For FeCo (CsCl type), the strain along [111] under uniaxial stress is changed until the uniaxial stress is -8.144 GPa, within 0.800 GPa. All runs are done with LDA in GPAW. Only the values -2, -1, +1 and +2 % can be sampled in the calculations.

At +2 %, the first run gives 7.112 GPa. The value is too high at this point. We moved to -1 %, since more stretching needs more tensile stress. The new value is -4.088 GPa.

The last two runs, joined by a straight line, point to about -2.1 %. At -2 %, the nearest available setting, the result is -8.618 GPa. This result lies close enough to the target of -8.144 GPa. The search stops after three runs.